**Choice of biaxial strain in the (001) plane for a target minimum direct gap of RbMnSb (P4/nmm)**

Runs with PBEsol in GPAW 26.7.0 determine at which biaxial strain in the (001) plane the minimum direct gap of RbMnSb (P4/nmm) comes to 0.742 eV, within 0.010 eV. Results can be obtained for -1.5, 0, +1.5 and +3 %, but not for intermediate or other settings.

The run at 0 % comes first and gives 0.664 eV.
This is too low, and one run does not show which way to go. A second run at -1.5 % gives 0.564 eV.
A straight line through the last two runs reaches the target at about +1.2 %. The nearest available setting, +1.5 %, gives 0.748 eV.
This lies within the tolerance, and the search is complete.